Identifying which of the crystals of three elements meets a set Drude plasma energy

Among 13 crystals of three elements, a crystal with a Drude plasma energy of 8.4 eV, within 0.2 eV, was sought. Candidates were calculated one after another using r2SCAN in VASP 6.6.1. Values of Fermi velocity for each candidate, taken from earlier calculations, were as follows.

```
candidate          mean Fermi velocity (×10⁵ m/s)
TiTaCu2 (P-6m2)                             2.827
CuIrW2 (Pmm2)                               4.186
CuIrMo2 (Pmm2)                              4.126
HfNbC (R3m)                                 4.111
Hf2CN (R3m)                                 5.535
VWC2 (P-4m2)                                3.838
NbAl2Ru (I-4m2)                             4.141
AlCu2Pt (Heusler)                          10.760
TiTaMo2 (Heusler)                           4.992
Cu2AgAu (I4/mmm)                           11.695
GaInSb2 (C222)                             11.165
Ti2AlPt (P3m1)                              2.706
TaMoC2 (R3m)                                3.881
```

The choice was guided by earlier results for crystals of three elements: in most of them, a higher Fermi velocity came with a higher Drude plasma energy. Starting with VWC2, the result was 4.9 eV. The result was below the target, so the next candidate had a higher Fermi velocity. This was AlCu2Pt (10.760 ×10⁵ m/s), which gave 8.5 eV. With a result within the tolerance around the target of 8.4 eV, this crystal was taken as the match after two runs.